# Picking, from crystals with the antifluorite structure, a crystal with a chosen Fermi velocity

Using the unnamed code and PBEsol, the Fermi velocity of 9 crystals with the antifluorite structure is calculated candidate by candidate until one reaches 5.07 ×10⁵ m/s within 0.20 ×10⁵ m/s. From earlier calculations we already have the mean nearest-neighbour distance for every candidate:

| candidate | mean nearest-neighbour distance (Å) |
|---|---|
| Cd2Si | 2.75 |
| Ni2Si | 2.27 |
| Ir2Sb | 2.60 |
| In2Ir | 2.74 |
| Mg2Cd | 2.89 |
| Si2Sn | 2.80 |
| Mg2Zn | 2.77 |
| In2Pd | 2.75 |
| Pd2Si | 2.45 |

Since earlier results for crystals with the antifluorite structure show that a larger mean nearest-neighbour distance mostly comes with a higher Fermi velocity, the mean nearest-neighbour distance serves as a guide.

A first calculation on Si2Sn returns 10.89 ×10⁵ m/s.

Too high, then. Next is Ni2Si, whose mean nearest-neighbour distance of 2.27 Å is smaller, and it yields 4.39 ×10⁵ m/s.

As the value falls short of the target, the next candidate should have a larger mean nearest-neighbour distance. This is Pd2Si, at 2.45 Å, which gives 5.60 ×10⁵ m/s.

In this exercise the search finds no crystal. The results so far, read with the guiding rule, narrow the mean nearest-neighbour distance of the wanted crystal to the range from 2.27 Å to 2.45 Å. No untried candidate has a value in that range. The best result, 5.60 ×10⁵ m/s, belongs to Pd2Si.